Data for W (bcc): mean nearest-neighbour distance against thickness of a film with (111) faces

At which thickness of a film with (111) faces does the mean nearest-neighbour distance of W (bcc) reach 2.6251 Å, within 0.0040 Å? This is determined by calculations with CHGNet 0.3.0 in the chgnet package. No settings other than 4.6, 7.4, 10.1 and 12.9 Å were considered in the calculations.

At 4.6 Å, the first run yields 2.5929 Å.

The extreme setting used first gave too low a value. Consequently, only the settings on one side were left to be tried, and the run with 7.4 Å followed, yielding 2.6264 Å. The deviation from the target is within the tolerance. The search was therefore closed.